The aim here is to find the pressure at which the lattice parameter a of Al2CoRu (P4/mmm) reaches 2.9063 Å, within 0.0020 Å. Calculations with PET-OMat-S in UPET provide the answer. Runs are available at 0, 3, 6 and 9 GPa and at no other settings.

Starting at 0 GPa, the calculation returns 2.9405 Å. It is known that pressure usually shortens the lattice parameters. Since the value found so far is too high, the search shifts accordingly to 3 GPa, where the result is 2.9233 Å. Fitting a straight line to the last two points puts the target near 6.0 GPa. At 6 GPa, the nearest setting available, the result is 2.9076 Å. This result is close enough to the target of 2.9063 Å, and the search stops.